**Identification of a crystal with a prescribed volume per atom among crystals that contain oxygen**

To identify which of 10 crystals that contain oxygen reaches a volume per atom of 11.5 Å³ within 0.3 Å³, the volume per atom is calculated candidate by candidate with r2SCAN+rVV10 as implemented in VASP 6.6.1. The mean atomic mass is already known for each candidate and is listed in the following table.

```
candidate         structure  mean atomic mass (u)
Lu2MgO4              I4/mmm                 62.61
BaTiO3     cubic perovskite                 46.64
MgSnO2                 P4mm                 43.75
NaScO2                 R-3m                 24.99
TaSbO5                 I4mm                 54.67
SrPbO2                 P4mm                 81.70
K3AuO                 Pm-3m                 66.05
SiGe3O8                Cmmm                 31.16
GeSnCl2O2              P4mm                 49.04
NiIClO8                  R3                 31.73
```

The choice of candidates was guided by earlier results for crystals that contain oxygen, according to which those with a higher mean atomic mass mostly show a larger volume per atom.

The first candidate is K3AuO, for which a volume per atom of 27.9 Å³ is obtained. To lower the result, a crystal with a lower mean atomic mass is selected: NaScO2 (24.99 u). Its calculation yields 11.5 Å³. The target of 11.5 Å³ is reached within the tolerance, and the search was completed after two runs with this crystal.